Using PBE+D3(BJ) in VASP 6.6.1, the volume per atom was computed candidate by candidate to find, among 15 crystals of space group C2/m, one at 26.825 Å³ within 0.700 Å³. The mean atomic mass, already known for every candidate, is listed in the following table.

| candidate | mean atomic mass (u) |
|---|---|
| LiPH2O2 | 12 |
| Sc2Bi2As3Cl3 | 84 |
| Sb4Te3Se3 | 111 |
| Bi2S3 | 103 |
| HfSn2Se6 | 99 |
| ZrTi2SnTe8 | 111 |
| SbBr3 | 90 |
| Ti2Sn3Se10 | 83 |
| P2S3 | 32 |
| Hf4TiS10 | 72 |
| PdBi2 | 175 |
| CaMgH4O4 | 13 |
| PtRhTe4 | 135 |
| GaSbTe2Se | 105 |
| HfSnSe4 | 102 |

Among crystals of space group C2/m, a higher mean atomic mass had mostly gone with a larger volume per atom in earlier results, and this was used to select the next candidate.

For HfSnSe4, calculated first, the volume per atom came out as 25.135 Å³. This result was too low, so a crystal with a higher mean atomic mass was taken next: Sb4Te3Se3, with 111 u, gave 29.255 Å³. This result was too high, so a crystal with a lower mean atomic mass was taken next: Bi2S3, with 103 u, gave 26.029 Å³. As the result was too low, GaSbTe2Se followed, with a higher mean atomic mass of 105 u. It gave 27.184 Å³. This crystal was accordingly the one sought, and no further candidates were examined after four runs.